Finding the pressure at which GaAs (zinc blende) has the band gap we want

The goal is a band gap of 1.455 eV for GaAs (zinc blende), within 0.060 eV. We look for the pressure that gives it. The runs use G0W0@LDA in ABINIT 10.8.3. All structures had already been relaxed with PBEsol. The values here were calculated on those structures. Nothing between the listed points is computed. The available settings are 0, 1.5, 3 and 6 GPa.

Start with 0 GPa. The value comes out at 0.989 eV.
At the extreme setting used first, the computed value is too low. The remaining settings lie on a single side, and 3 GPa is taken next. It gives 1.323 eV.
The value improved but has not reached the target. So we continue to 6 GPa, which gives 1.638 eV.
So no available setting meets the target of 1.455 eV. The neighbours 3 GPa and 6 GPa bracket it. Both results miss the tolerance. The nearer one is 3 GPa, giving 1.323 eV. A linear estimate puts the target at about 4.3 GPa.